**The effective hole mass across crystals that contain zinc: a search for a set value**

This search looks for a crystal with an effective hole mass of 0.23 mₑ, within 0.01 mₑ, among 8 crystals that contain zinc. Each candidate is calculated separately with LDA as implemented in SIESTA. The crystal structures had been relaxed beforehand with HSE06. Earlier calculations give the following values of band gap for the candidates.

| candidate | structure | band gap (eV) |
|---|---|---|
| ZnGeO3 | R-3 | 2.55 |
| ZnGa2CdCu2S6 | P1 | 0.51 |
| MgZnSe2 | R3m | 1.58 |
| Zn3TeS2 | Cmc2_1 | 1.74 |
| Zn6TeS5 | P31m | 1.70 |
| Zn6Te5S | P31m | 1.00 |
| Zn2Cd2SeS3 | R3m | 1.10 |
| ZnS | P6_3mc | 2.03 |

For crystals that contain zinc, earlier results indicate that the effective hole mass is mostly larger where the band gap is larger. This trend is used to select the next candidate.

Zn2Cd2SeS3 is calculated first. Its effective hole mass is 0.28 mₑ. Since the value exceeds the target, the search moves to a smaller band gap and takes Zn6Te5S (1.00 eV). Its result is 0.23 mₑ. This meets the target within the tolerance, and the crystal sought is thus identified.